Target: a density of 2.290 g/cm³, within 0.090 g/cm³, among 11 crystals of space group Amm2 that contain nitrogen. Each candidate is calculated in turn with LDA in CP2K. Each candidate's mean atomic mass is available beforehand, as listed here.

```
candidate,mean atomic mass (u)
Al2In2As3N,65
Al4P3N,27
Sc3AlN4,27
GaB5P2N4,20
GaB5As2N4,27
AlGaB2N4,22
B2PN,17
ScAl3N4,23
ScBN2,21
GaB5Sb2N4,35
Al2GaB3N6,20
```

Earlier results for crystals of space group Amm2 that contain nitrogen show that those with a higher mean atomic mass mostly have a higher density. This guides the choice of candidates. The first candidate is AlGaB2N4, and its density comes out as 4.500 g/cm³. With the result too high, the search moves to B2PN, whose mean atomic mass is 17 u, a lower value. It yields 2.299 g/cm³. That matches the target of 2.290 g/cm³, and the search ends after two runs.